This memo describes a search for the pressure at which Ce3ZrO8 (C2/m) has a mean nearest-neighbour distance of 2.2271 Å, with a tolerance of 0.0030 Å. The calculations use SevenNet-l3i5 in SevenNet. Calculations are available only at the following settings: 0, 5, 10 and 20 GPa.

The starting point is 0 GPa. The result there is 2.2865 Å. With the result too high, the next setting is chosen on the side indicated by physics: pressure usually brings the atoms closer together. The run at 5 GPa returns 2.2695 Å. From a straight line through the previous two points, the target should be reached at roughly 17.5 GPa. The next run, at 20 GPa, gives 2.2254 Å. This meets the tolerance, and the search is complete after three runs.